### Searching crystals that contain neodymium for a target net spin moment per atom

To find a crystal with a net spin moment per atom of 0.638 μB within 0.060 μB among 10 crystals that contain neodymium, candidates are calculated one after another with PBE in VASP.

Earlier calculations give the volume per atom of each candidate, listed in the table below.

| candidate | structure | volume per atom (Å³) |
|---|---|---|
| LaNdO3 | P3m1 | 15.99 |
| LaNdH6 | R-3m | 10.21 |
| Nd2VCrO6 | P4/mmm | 11.52 |
| NdGaO3 | cubic perovskite | 11.67 |
| NdMn6Si5Ge | P6mm | 13.57 |
| NdFeAgSi3 | P-6m2 | 16.46 |
| NdSiGe | Imma | 21.77 |
| LaNd | R-3m | 35.50 |
| LiNdHg2 | Heusler | 24.89 |
| NdO | zinc blende | 20.13 |

For crystals that contain neodymium, earlier results link a larger volume per atom with a larger net spin moment per atom in most cases, which indicates where to look next. For LiNdHg2, the first candidate, the result is 0.986 μB. This is too high, so a crystal with a smaller volume per atom is next: NdO, with 20.13 Å³. It gives 1.989 μB. Against the rule of thumb, the value for NdO is further from the target than before. The volume per atom is therefore not all that counts, and further candidates follow. Since the result exceeds the target, the next choice is LaNdH6, whose volume per atom of 10.21 Å³ is smaller. It yields 0.387 μB. Following a straight line through the two latest results, the target lies at a volume per atom near 11.76 Å³, so NdGaO3 (11.67 Å³), the nearest remaining candidate, is tried and gives 0.600 μB. This crystal is the one sought, which ends the search after four runs.